Finding the biaxial strain in the (100) plane that gives MgSiO3 (C2/m) a chosen volume per atom

Our task is to find the biaxial strain in the (100) plane at which MgSiO3 (C2/m) has a volume per atom of 9.593 Å³, within 0.030 Å³. Calculations with LDA, run in VASP 6.6.1, will answer it. We can carry out runs at -3, -1.5, 0, +1.5 and +3 % and at no other settings.

Starting at 0 %, we find 9.718 Å³.
So far the value is too high. Physics gives a clear hint here: stretching a crystal usually gives it more volume. Following that hint, we move to -1.5 % and obtain 9.575 Å³.
This meets the tolerance, and no further runs are needed.